### Al3As2P (I-4m2): electronic permittivity as a function of strain along [001] under uniaxial stress

The aim was to find the strain along [001] under uniaxial stress at which the electronic permittivity of Al3As2P (I-4m2) reached 9.064, within 0.007. This was determined by calculations with PBE in VASP 6.6.1. The calculations were restricted to 0, +1.2, +2.4 and +3.6 %, and no other settings were available.

At +2.4 %, the initial calculation yielded 9.142. The value was above the target. To establish the direction of change, a second run was made at +3.6 %, and it gave 9.205. The last two results, joined by a straight line, pointed to roughly +0.9 %. Since +1.2 % was the nearest available setting, the run was made there, giving 9.096. A straight line through the last two results reached the target at about +0.5 %. The nearest available setting was 0 %, which gave 9.064. This met the target of 9.064 within the tolerance, and no further runs were made.

The table below lists each of these runs in the order in which it was performed.

| strain (%) | electronic relative permittivity |
|---|---|
| 2.4 | 9.142 |
| 3.6 | 9.205 |
| 1.2 | 9.096 |
| 0 | 9.064 |